At which share of Si replaced by Ge does the lattice parameter c of SiSnC2 (R3m) reach 16.568 Å, within 0.020 Å? Calculations with PBE in the unnamed code can answer this. Runs were possible at a fixed set of settings only. These were 0, 33.3, 66.7 and 100 %.

The first run is at 66.7 %. It gives 16.734 Å. The result is above the target. We need a second point to learn the direction. At 33.3 %, we get 16.619 Å. Right direction, too small a step. At 0 %, further on, the result is 16.513 Å. Between 0 % and 33.3 % there are no other settings to try. Their results fall on either side of 16.568 Å, but neither is close enough. The nearer one is 33.3 %, which gives 16.619 Å. A straight line between the two results crosses the target at about 17 %.